The question here is which of 11 films that contain oxygen has an ionisation energy of 7.311 eV, within 0.200 eV. The ionisation energy is calculated for one candidate at a time with revPBE in SIESTA. A prior relaxation with PBE provided the crystal structures on which these calculations are based.

Each candidate's band gap has been calculated before, and the table below summarizes these results.

| candidate | crystal structure | film | band gap (eV) |
|---|---|---|---|
| La2O3(0001) | P-3m1 | 6.2 Å | 4.090 |
| NaNbO2(11-20) | P6_3/mmc | 7.4 Å | 0.152 |
| NbAlO4(100) | C2/m | 11.7 Å | 3.236 |
| SiGeO4(100) | Cmmm | 6.1 Å | 3.017 |
| ZrHfO4(100) | I-4m2 | 4.0 Å | 4.460 |
| Ta2O5(010) | Cmmm | 19.7 Å | 0.867 |
| Li2TaNbO6(11-20) | R-3 | 7.8 Å | 2.661 |
| TiWO5(100) | Pmn2_1 | 3.8 Å | 2.657 |
| Cs2CuAgO2(010) | C2/m | 5.9 Å | 1.406 |
| NiWO4(001) | P2/c | 5.0 Å | 0.225 |
| HfGeO4(001) | I4_1/a | 10.6 Å | 3.530 |

The choice is guided by earlier results for films that contain oxygen, where the ionisation energy is mostly higher when the band gap is larger.

Starting the search, Li2TaNbO6(11-20) is calculated first and gives 6.617 eV. Since the result lies below the target, a crystal with a larger band gap is taken next: NbAlO4(100), at 3.236 eV, which gives 7.466 eV. With this value the crystal meets the requirement, and no further candidates need to be calculated.